### A survey of crystals of space group Pm that contain palladium for a target density

The question is which of 8 crystals of space group Pm that contain palladium has a density of 9.543 g/cm³, to within 0.070 g/cm³. The density is calculated for one candidate at a time with UPET 0.3.1 at the PET-OMat-S level. The following table lists the known mean atomic mass of all candidates.

\begin{tabular}{lr}
\hline
candidate & mean atomic mass (u) \\
\hline
NiPd2PtGe4 & 95 \\
Ni3Pd3Si2Ge & 69 \\
PdPt2RuSi4 & 89 \\
Ni2Pd4SiGe2 & 80 \\
PdPt2IrSi4 & 100 \\
NiPd3Pt4Si8 & 86 \\
Co2PdPtSi4 & 66 \\
Ti2V2PdSi3 & 49 \\
\hline
\end{tabular}

Among crystals of space group Pm that contain palladium, a higher mean atomic mass has generally gone together with a higher density in earlier results. The search makes use of this.

The calculation for PdPt2RuSi4, the first candidate, yields 9.910 g/cm³.

The value lies above the target, and NiPd3Pt4Si8, whose mean atomic mass of 86 u is lower, is tried next. The result is 9.660 g/cm³.

The next candidate, Ni3Pd3Si2Ge, has a lower mean atomic mass, namely 69 u, since the last result was too high. Its value is 8.729 g/cm³.

A straight line through the last two results puts the target at a mean atomic mass of about 84 u. Of the remaining candidates, Ni2Pd4SiGe2 comes nearest (80 u), and it gives 9.287 g/cm³.

Taken together, the results so far and the rule that guided the search require the sought crystal to have a mean atomic mass between 80 u and 86 u, yet none of the candidates still untried falls within that interval. The closest result, 9.660 g/cm³, was that of NiPd3Pt4Si8.